## Band gap of Ga2AsP (P-4m2) versus biaxial strain in the (001) plane: search for a target value

The aim is to find the biaxial strain in the (001) plane at which the band gap of Ga2AsP (P-4m2) reaches 0.497 eV, within 0.020 eV. Calculations with PBE in PySCF 2.15.1 are used. Calculations are available only at 0, +1, +2 and +3 %.

At 0 %, the first run yields 0.769 eV. With the value of the first run too high at the extreme setting, the search can proceed in one direction only. It continues with +2 %, giving 0.499 eV. This is within tolerance of the target, 0.497 eV, and the search ends after two runs.